Which of 11 crystals that contain magnesium reaches an effective electron mass of 0.517 mₑ, within 0.010 mₑ? To answer this, the effective electron mass is computed with r2SCAN in Quantum ESPRESSO 7.5 for one candidate at a time. The structures used here were relaxed beforehand with PBEsol, a separate method from the one used for the properties.

Earlier calculations already provide the band gap for every candidate, and these values are collected in the following table.

| candidate | structure | band gap (eV) |
|---|---|---|
| Mg2RuH6 | Fm-3m | 3.46 |
| MgAl2C2 | P-3m1 | 2.07 |
| MgZn2Cd3S6 | P3m1 | 1.88 |
| MgO | rock salt | 5.49 |
| CsMgF3 | cubic perovskite | 8.03 |
| MgS | P6_3mc | 4.09 |
| Mg3PCl3 | Pm-3m | 3.05 |
| Mg3P2 | P-3m1 | 1.62 |
| MgCd2S3 | P3m1 | 1.97 |
| KMgF3 | cubic perovskite | 8.26 |
| MgCdHgS3 | P3m1 | 1.02 |

Among crystals that contain magnesium, earlier results show that those with a larger band gap mostly have a larger effective electron mass. This guides the choice of the next candidate.

The first calculation, for MgO, yields 0.355 mₑ.

With the last result too low, CsMgF3 is chosen next for its larger band gap of 8.03 eV. Its calculation gives 0.437 mₑ.

The result falls short of the target, so the search moves to KMgF3, whose band gap of 8.26 eV is larger. It gives 0.515 mₑ.

This crystal satisfies the target within the tolerance, which ends the search after three runs.